Our question concerns C (diamond): for which strain along [001] under uniaxial stress is its shear modulus equal to 541 GPa, within a tolerance of 1 GPa? We answer it by calculation, using Quantum ESPRESSO 7.5 with PBEsol. It should be kept in mind that runs are possible at -3, -2, -1 and 0 % and at no other settings.

The first run, at 0 %, gives 528 GPa. With the first run at an end of the range and its result too low, the remaining candidates lie on one side. -2 % is run next and gives 541 GPa. The value agrees with the target of 541 GPa within the tolerance, which concludes the search after two runs.